**The maximum gap near the Fermi level of ruthenium-doped crystals: a search for a set value**

We search among 10 ruthenium-doped crystals for one with a maximum gap near the Fermi level of 0.26 eV. A difference of 0.04 eV is allowed. Each candidate is calculated in turn with r2SCAN in VASP. We already have the distance to the site's neighbours for all candidates from earlier calculations. They are listed below.

| candidate | crystal structure | defect | mean distance to neighbours (Å) |
|---|---|---|---|
| CoSb3 | Im-3 | Ru-doped, cell of 32 atoms | 2.591 |
| Cu2ZnSnSe4 | I-4 | Ru-doped, cell of 32 atoms | 2.386 |
| InP | zinc blende | Ru-doped, cell of 32 atoms | 2.281 |
| KNbO3 | R3m | Ru-doped, cell of 35 atoms | 1.898 |
| Si | diamond | Ru-doped, cell of 54 atoms | 2.321 |
| RhBO3 | R-3c | Ru-doped, cell of 40 atoms | 2.041 |
| SrCaOsH6 | F-43m | Ru-doped, cell of 36 atoms | 1.713 |
| PbSe | rock salt | Ru-doped, cell of 54 atoms | 2.632 |
| MgRh2O4 | spinel | Ru-doped, cell of 28 atoms | 2.072 |
| InN | wurtzite | Ru-doped, cell of 48 atoms | 1.970 |

The distance to the site's neighbours helps us here. In earlier results for ruthenium-doped crystals, crystals with a larger distance to the site's neighbours mostly had a smaller maximum gap near the Fermi level. Our first choice is Ru-doped KNbO3. The calculated maximum gap near the Fermi level is 1.34 eV. The value is above the target. Next comes Ru-doped Si, whose distance to the site's neighbours is larger at 2.321 Å. The result is 0.58 eV. A linear estimate through the two most recent results gives a distance to the site's neighbours of about 2.499 Å. Of the candidates still available, Ru-doped CoSb3 lies nearest at 2.591 Å, and its result is 0.27 eV. This is the crystal we want. It took three runs to find it.